Matching a target bulk modulus within crystals that contain lanthanum

Which of 14 crystals that contain lanthanum has a bulk modulus of 80.6 GPa, within 5.0 GPa? I calculate the bulk modulus with MACE-MPA-0 in MACE 0.3.16, one candidate at a time. I list below the known mean nearest-neighbour distance of the candidates, as obtained in earlier calculations.

```
candidate      structure  mean nearest-neighbour distance (Å)
LaYTa2O8              P2                                 2.01
SrLaSn8             Amm2                                 3.19
LaCeZn17             R3m                                 2.66
La2Ag3Pt3           Amm2                                 2.89
La2Mn3Ir3Ge4        P2/m                                 2.64
KLaZrO4           P4/nmm                                 2.19
La2TiCuO6          Fm-3m                                 2.11
La10Sn6ICl         P-31m                                 3.27
LaLuAl2O6          P-3m1                                 1.95
La2GaNi8Cu         P-6m2                                 2.53
La2ScAlO6         P2_1/c                                 2.05
La2GaInO6             R3                                 2.13
LaScO3              C2/c                                 2.16
LaLuSc2Al4O12       C2/m                                 1.93
```

For crystals that contain lanthanum, earlier results link a larger mean nearest-neighbour distance to a lower value of bulk modulus in most cases. I pick candidates with this in mind. For La2Mn3Ir3Ge4, the first candidate, the bulk modulus comes out as 112.3 GPa. Above the target. A crystal with a larger mean nearest-neighbour distance comes next, SrLaSn8 with 3.19 Å, giving 42.7 GPa. A straight line through the last two results puts the target at a mean nearest-neighbour distance of about 2.89 Å. Of the candidates left, La2Ag3Pt3 comes nearest, with 2.89 Å, and it gives 73.5 GPa. From the last two results, a linear estimate puts the target at a mean nearest-neighbour distance of about 2.82 Å. Among the remaining crystals, LaCeZn17 is closest with 2.66 Å. It gives 80.2 GPa. This is the crystal I was looking for, so the search ends here.